Using PBE in VASP 6.6.1, we calculate the minimum direct gap of 13 crystals of four elements one by one until a value of 2.1 eV, within 0.1 eV, is found.

For each candidate, the mean atomic mass is available in advance, as listed below.

\begin{tabular}{lrr}
\hline
candidate & structure & mean atomic mass (u) \\
\hline
Ba4Hf5PbO15 & P4/mmm & 75.6 \\
SiGe2SnO8 & P3 & 35.0 \\
ZnSnAsP & Cc & 72.5 \\
Sn2PbTe2Se & P2\_1/m & 129.8 \\
NaPb2BiO6 & P4mm & 74.2 \\
La2YAlO6 & P4/mmm & 49.0 \\
HfTiGe2O6 & P4/mmm & 46.8 \\
LiCu2SbI6 & P4/m & 101.7 \\
Hf2InAgO6 & I-42m & 67.6 \\
BaSrZr2O6 & Cmmm & 50.3 \\
Zr4SN4O & Cm & 46.9 \\
CsAsH2O4 & P2\_1 & 34.2 \\
Sr3HfTi2O9 & P4/mmm & 45.4 \\
\hline
\end{tabular}

The choice of candidates follows a trend from earlier results for crystals of four elements: a higher mean atomic mass mostly comes with a smaller minimum direct gap.

The first candidate is NaPb2BiO6, with a calculated minimum direct gap of 0.6 eV. This is below the target, so a crystal with a lower mean atomic mass is next: HfTiGe2O6, with 46.8 u. It gives 1.7 eV. A straight line through the last two results puts the target at a mean atomic mass of about 36.8 u. Of the remaining candidates, SiGe2SnO8 comes nearest (35.0 u), and it gives 3.0 eV. Drawing a straight line through the last two points gives a mean atomic mass of about 43.2 u for the target. Sr3HfTi2O9, with 45.4 u, is the nearest of those left and gives 2.1 eV. This crystal meets the target, and no further candidates are examined.